Which of 8 crystals of space group R-3m has an isotopically pure lattice thermal conductivity at 300 K of 2.6 W/(m K), within 0.3 W/(m K)? The search answers this by calculating one candidate at a time with PBEsol in VASP 6.6.1. The transverse speed of sound of each candidate is known from earlier calculations. The table lists these values.

\begin{tabular}{lr}
\hline
candidate & transverse speed of sound (km/s) \\
\hline
ScAl2GaN4 & 5.802 \\
RbLuS2 & 2.412 \\
YSc2InN4 & 4.509 \\
Ca2PI & 2.589 \\
RbBiS2 & 2.112 \\
RbLaSe2 & 2.033 \\
RbBiSe2 & 1.821 \\
Sr2AsBr & 2.091 \\
\hline
\end{tabular}

Among crystals of space group R-3m, a higher transverse speed of sound mostly goes with a higher isotopically pure lattice thermal conductivity at 300 K. The search uses this to pick candidates.

1. ScAl2GaN4 is calculated first. It gives 11.2 W/(m K).
2. Too high a value calls for a lower transverse speed of sound. The next candidate is Ca2PI, at 2.589 km/s. The result is 2.5 W/(m K).

This is within the tolerance. This crystal is the one sought.